Which of 11 crystals that contain indium has a minimum direct gap of 4.10 eV, within 0.10 eV? We calculate the minimum direct gap one candidate at a time with MS2 in GPAW. The geometries used here come from earlier relaxations with r2SCAN.

For all candidates, the mean atomic mass is known in advance:

\begin{tabular}{lrr}
\hline
candidate & structure & mean atomic mass (u) \\
\hline
AlIn2As3 & Pm & 80.2 \\
Al3GaIn2P6 & P3m1 & 47.2 \\
AlGa2In3N6 & Amm2 & 49.6 \\
GaIn3O6 & R3 & 51.0 \\
Sc2AlIn3N6 & Amm2 & 45.4 \\
YInSi2O7 & C2 & 33.8 \\
InBN2 & P-4m2 & 38.4 \\
ScInO3 & R32 & 41.6 \\
In8AsP7 & Cm & 75.6 \\
AlGa4InP6 & P3m1 & 50.5 \\
AlInCu2O4 & C2/m & 41.6 \\
\hline
\end{tabular}

We are guided by a trend from earlier results for crystals that contain indium: a higher mean atomic mass mostly comes with a smaller minimum direct gap.

The first result, for GaIn3O6, is 1.65 eV. The value is too low, and InBN2, having a lower mean atomic mass of 38.4 u, is therefore examined. It gives 0.94 eV. The result for InBN2 moved away from the target, against the rule of thumb, so the mean atomic mass is not all that counts. We continue the search. Since the value falls short, we try YInSi2O7, whose mean atomic mass is lower at 33.8 u. It gives 4.09 eV. With this result the crystal meets the target of 4.10 eV, and we stop after three runs.